Goal: an elastic constant C11 of 154 GPa, within 10 GPa. Candidates: 11 crystals that contain boron. Method: PBE in CP2K, one candidate per run. The table lists the formation energy for each candidate. These values come from earlier calculations.

| candidate | formation energy (eV/atom) |
|---|---|
| BPO4 (I-4) | -2.2178 |
| BP (zinc blende) | -0.4642 |
| InBP2 (R3m) | 0.1330 |
| Sc3PbB (Pm-3m) | -0.5462 |
| AlB3P4 (P-43m) | -0.2472 |
| AlBSbAs (R3m) | 0.0452 |
| YB6 (Pm-3m) | -0.4078 |
| AlB2AsP2 (I-4m2) | -0.1908 |
| AlBO3 (R-3c) | -2.6731 |
| B3SbAsP (P3m1) | 0.1067 |
| AlBSb2 (R3m) | 0.3055 |

Earlier results for crystals that contain boron show that a higher formation energy mostly goes with a lower elastic constant C11. This guides the choice.

The search begins with BP, which gives 342 GPa. The result is above the target. Next: a crystal with a higher formation energy, namely AlBSb2 (0.3055 eV/atom). Result: 113 GPa. From a straight line through the two most recent points, a formation energy of about 0.1677 eV/atom is expected to meet the target. Among those left, InBP2 (0.1330 eV/atom) is nearest, and its result is 112 GPa. This is further from the target, not closer. So formation energy does not explain everything. The search continues after InBP2. Since the result is too low, we choose a crystal with a lower formation energy. This is AlB2AsP2, at -0.1908 eV/atom. Its result is 244 GPa. A straight line through the last two results reaches the target at a formation energy near 0.0300 eV/atom. The closest candidate still left is AlBSbAs (0.0452 eV/atom), which gives 154 GPa. The result is within the tolerance of the target. We have found the crystal.